## Adjustment of the density of CdSe (zinc blende) by variation of biaxial strain in the (110) plane

At which biaxial strain in the (110) plane does CdSe (zinc blende) attain a density of 5.49 g/cm³, within 0.01 g/cm³? The question was addressed by a series of PET-OMat-S calculations in UPET. Only the settings -3, -2, -1 and 0 % can be used for the runs.

The search was started at 0 %, where a value of 5.32 g/cm³ was obtained. As the result is too low and stretching a crystal usually lowers its density, the search was moved accordingly. With -2 %, 5.43 g/cm³ was obtained. From a straight line through the last two points, the target is expected at approximately -3.1 %, so the nearest available setting, -3 %, was used next, giving 5.49 g/cm³. With this result inside the tolerance, the search was concluded after three runs.